## Volume per atom screening across crystals of space group Pmmm that contain molybdenum

Among 13 crystals of space group Pmmm that contain molybdenum, a crystal with a volume per atom of 11.394 Å³ ± 0.200 Å³ is sought. Candidates are calculated one by one with PBEsol in the unnamed code. The following table gives the mean atomic mass, known beforehand, for every candidate.

\begin{tabular}{lr}
\hline
candidate & mean atomic mass (u) \\
\hline
Ti3MoN4 & 36.95 \\
AlIrWMo & 124.75 \\
MnMoB4 & 32.35 \\
Co3Pt3Mo2 & 119.24 \\
CoNiMo2 & 77.38 \\
Li5MoAsPN & 27.84 \\
VNi4Mo & 63.61 \\
WMoB8 & 36.63 \\
TiCu2Mo & 67.73 \\
PtIrWMo & 166.77 \\
RhIrWMo & 143.73 \\
Co3Pd3Mo2 & 85.99 \\
Co3Ni3Mo2 & 68.10 \\
\hline
\end{tabular}

Among crystals of space group Pmmm that contain molybdenum, a higher mean atomic mass mostly goes with a larger volume per atom, according to earlier results. The choice of the next candidate follows this trend.

Ti3MoN4 is taken first. Result: 9.416 Å³.

The value is below the target. The next candidate, CoNiMo2, has a higher mean atomic mass (77.38 u) and gives 12.601 Å³.

Linear estimate from the last two points: target at a mean atomic mass of about 62.06 u. Closest remaining candidate: VNi4Mo, at 63.61 u. Result: 11.457 Å³.

This is within the tolerance of the target, so this crystal is the one sought.